Among 12 crystals of space group Pmm2 that contain nitrogen, we search for one with a lattice parameter a of 2.795 Å within 0.020 Å, calculating each candidate separately with PBE+D3(BJ) in the unnamed code. We start from the mean atomic mass, which is known for all candidates:

| candidate | mean atomic mass (u) |
|---|---|
| AlB3P2N2 | 18.67 |
| AlB3SbN3 | 27.90 |
| B4PN3 | 14.53 |
| Al2B2SbN3 | 29.92 |
| Ti2BrN2Cl | 39.85 |
| GaB3AsN3 | 27.39 |
| AlB3PN3 | 16.55 |
| B4SbN3 | 25.88 |
| GaB3P2N2 | 24.01 |
| InB3P2N2 | 29.65 |
| AlB3AsN3 | 22.04 |
| Al2B2AsN3 | 24.07 |

Since earlier results for crystals of space group Pmm2 that contain nitrogen show that a higher mean atomic mass mostly comes with a larger lattice parameter a, the mean atomic mass serves as a guide. Starting with AlB3AsN3, the calculation gives a lattice parameter a of 2.835 Å. To bring the result down, the search picks a crystal with a lower mean atomic mass: AlB3P2N2 (18.67 u). It gives 3.050 Å. Contrary to expectation, AlB3P2N2 takes us further from the target, a sign that mean atomic mass is not all that counts. We continue searching. To bring the value down, B4PN3 is calculated (mean atomic mass 14.53 u, lower): 2.671 Å. The last two results, joined by a straight line, point to a mean atomic mass of about 15.88 u. Nearest among those left is AlB3PN3 (16.55 u), which yields 2.794 Å. Since this crystal meets the target, the search is complete after four runs.